**Mean nearest-neighbour distance of VMoS4 (single layer) as a function of strain along the line at right angles to a shortest lattice vector under uniaxial stress**

Below, the strain along the line at right angles to a shortest lattice vector under uniaxial stress is varied for VMoS4 (single layer) until its mean nearest-neighbour distance lies within 0.0005 Å of 2.3808 Å. The calculations were done in SevenNet 0.13.0 with SevenNet-l3i5. Calculations are available only at the following settings: -1.6, -0.8, 0, +0.8 and +1.6 %.

Starting at 0 %, we obtain 2.3760 Å.

Given that the value is too low and that stretching a crystal usually moves its atoms apart, the appropriate next setting is +1.6 %. It yields 2.3809 Å.

Since this is within the tolerance, the search is complete.

For an exact value of 2.3808 Å, interpolation between the runs gives about +1.567 %.